## Locating a desired minimum direct gap among films that contain gallium

Using r2SCAN in the unnamed code, the minimum direct gap was computed candidate by candidate to find, among 11 films that contain gallium, one at 3.195 eV within 0.100 eV.

Earlier calculations had provided the mean nearest-neighbour distance for every candidate, as summarised in the following table.

```
candidate	crystal structure	film	mean nearest-neighbour distance (Å)
InGaZnO4(11-20)	R3m	8.4 Å	1.9403
Sr2GaSbO6(100)	I4/m	5.5 Å	1.9914
ScZnGaO4(11-20)	R3m	8.2 Å	1.9266
GaAlAs2(110)	I-42d	6.0 Å	2.4362
Ga3AsN2(110)	Cmc2_1	10.3 Å	2.0119
GaAlSb2(110)	I-42d	17.4 Å	2.6519
NbGaO4(010)	P2/c	11.1 Å	1.8873
GaSb(11-20)	wurtzite	6.4 Å	2.6382
Zn2GaNO2(100)	Cmc2_1	4.8 Å	1.8973
GaInAsN(11-20)	R3m	3.8 Å	2.0381
Ga2In2SbAsN2(11-20)	–	7 Å, Sb at the surface	2.1738
```

The selection relied on a trend observed earlier for films that contain gallium: where the mean nearest-neighbour distance was larger, the minimum direct gap was mostly smaller.

1. First, 2.045 eV was obtained for InGaZnO4(11-20).
2. As the result was too low, NbGaO4(010) followed, with a smaller mean nearest-neighbour distance of 1.8873 Å. It gave 3.168 eV.

This crystal was accordingly the one sought, and no further candidates were examined after two runs.